Finding the strain along [001] under uniaxial stress at which Sc5In2N7 (I4/mmm) reaches the wanted uniaxial stress

The task is to find the strain along [001] under uniaxial stress giving Sc5In2N7 (I4/mmm) a uniaxial stress of 3.22 GPa, to within 0.40 GPa. Runs are done with PBE in VASP 6.6.1. At present, runs can be done only at -1.5, -0.75, +0.75 and +1.5 %.

We start at -0.75 % and obtain -1.97 GPa. The value so far is too low. Since more stretching needs more tensile stress, the next run used +0.75 %, which gave 1.80 GPa. The last two runs, joined by a straight line, point to about +1.31 %. The nearest setting available is +1.5 %, which gives 3.44 GPa. This is close enough to the target, and the search ends after three runs.

Runs to date, in order of execution:

```
strain (%),uniaxial stress (GPa)
-0.75,-1.97
0.75,1.80
1.5,3.44
```